I was looking for one among 14 crystals of space group P4mm with a density of 5.1 g/cm³, to within 0.2 g/cm³. Each candidate was calculated in turn in VASP using r2SCAN+rVV10. Each candidate's mean atomic mass was known in advance and is given here.

```json
[
  {"candidate": "Nb2W2CN", "mean atomic mass (u)": 96.58},
  {"candidate": "CrTeO6", "mean atomic mass (u)": 34.45},
  {"candidate": "MgSnS2", "mean atomic mass (u)": 51.78},
  {"candidate": "GeSnBr2O2", "mean atomic mass (u)": 63.86},
  {"candidate": "MgSn5O6", "mean atomic mass (u)": 59.49},
  {"candidate": "GeSnCl2O2", "mean atomic mass (u)": 49.04},
  {"candidate": "BaSrPb2O6", "mean atomic mass (u)": 73.53},
  {"candidate": "In2SbP", "mean atomic mass (u)": 95.59},
  {"candidate": "Ba2ZrTiO6", "mean atomic mass (u)": 50.97},
  {"candidate": "NaTiO3", "mean atomic mass (u)": 23.77},
  {"candidate": "Pb2SeS", "mean atomic mass (u)": 131.36},
  {"candidate": "ZnCd2Sn3O6", "mean atomic mass (u)": 61.86},
  {"candidate": "BaTiO3", "mean atomic mass (u)": 46.64},
  {"candidate": "MgSnO3", "mean atomic mass (u)": 38.20}
]
```

I relied on a trend seen in earlier results for crystals of space group P4mm: a higher mean atomic mass mostly came with a higher density. The first candidate was ZnCd2Sn3O6, and its density came out as 6.2 g/cm³. Since the value was too high, I went for GeSnCl2O2, with a lower mean atomic mass of 49.04 u. It came out at 5.0 g/cm³. With this crystal inside the tolerance, the search was complete after two runs.